## Adjustment of the volume per atom of GaIn3TeSe3 (P3m1) by pressure

The aim is to determine the pressure for which GaIn3TeSe3 (P3m1) attains a volume per atom of 28.817 Å³, within a tolerance of 0.090 Å³. The calculations are carried out in UPET with PET-OMat-S+D3(BJ). Calculations are available only at the following settings: 0, 0.5, 1 and 2 GPa.

A first calculation at 0 GPa returns 29.614 Å³.

So far the result is too high. It is known that pressure lowers the volume per atom. The search therefore moves to 0.5 GPa, which yields 29.105 Å³.

From the last two runs, a linear estimate puts the target at about 0.78 GPa. Of the settings available, 1 GPa lies closest, and there the result is 28.651 Å³.

Between the neighbouring settings 0.5 GPa and 1 GPa the result passes the target of 28.817 Å³, but neither setting comes within the tolerance. The setting 1 GPa gives the closest value, 28.651 Å³. Interpolating linearly, the target would be reached at roughly 0.82 GPa.